### Finding the biaxial strain in the (0001) plane that gives In2O3 (R-3c) the wanted band gap

Our question is this: which biaxial strain in the (0001) plane brings the band gap of In2O3 (R-3c) to 3.29 eV, to within 0.04 eV? To find out, we run calculations with PBE0@PBE in GPAW. Keep in mind that the structures were first relaxed with PBEsol, and only then were the values calculated with another method. One practical point before we go on: calculations can be done only at -1.5, 0, +1.5 and +3 %.

The first run, at 0 %, gives 3.37 eV. Too high. To see which way the value moves, we need a second run, this time at +1.5 %. It gives 3.19 eV. The settings 0 % and +1.5 % are neighbours, and the target of 3.29 eV lies between their results, but neither result is within the tolerance. The closest is 0 %, with 3.37 eV. A straight line between the two results reaches the target at about +0.7 %.